Calculations with r2SCAN in VASP are used to determine the thickness of a film with (11-20) faces at which the mean nearest-neighbour distance of TaN (WC type) comes to 2.1146 Å, within a tolerance of 0.0030 Å. The calculations, however, can only be carried out at 4.4, 7.3, 10.2 and 13.2 Å, and at no other settings.

Starting at 13.2 Å, we obtain 2.1792 Å. With the first setting at the end of the range giving a value that is too high, there is only one direction left in which to look. The search therefore continues with 7.3 Å, which yields 2.1435 Å. That step was in the right direction but too small, and a run further along at 4.4 Å yields 2.1136 Å. The result is close enough to the target value of 2.1146 Å to fall within the tolerance, and the search is complete after three runs.

The runs described above are gathered in the table that follows, arranged in the order in which they were performed.

| thickness (Å) | mean nearest-neighbour distance (Å) |
|---|---|
| 13.2 | 2.1792 |
| 7.3 | 2.1435 |
| 4.4 | 2.1136 |